The aim is a maximum zone-centre phonon frequency without LO shift of 421 cm⁻¹ (tolerance 1 cm⁻¹) for Al2SbP (R3m), to be reached by adjusting the biaxial strain in the (0001) plane. All runs are carried out with GPAW at the PBEsol level. Runs are limited to the following settings: -2, -1, 0, +1 and +2 %.

Starting at 0 %, the calculation yields 414 cm⁻¹. As the result is too low and a single run does not indicate the direction, a second calculation is performed at +2 %, yielding 408 cm⁻¹. A straight line through the last two runs reaches the target at about −2.3 %. The nearest available setting, −2 %, gives 421 cm⁻¹. The target of 421 cm⁻¹ is thus reached within the tolerance, and the search ends here.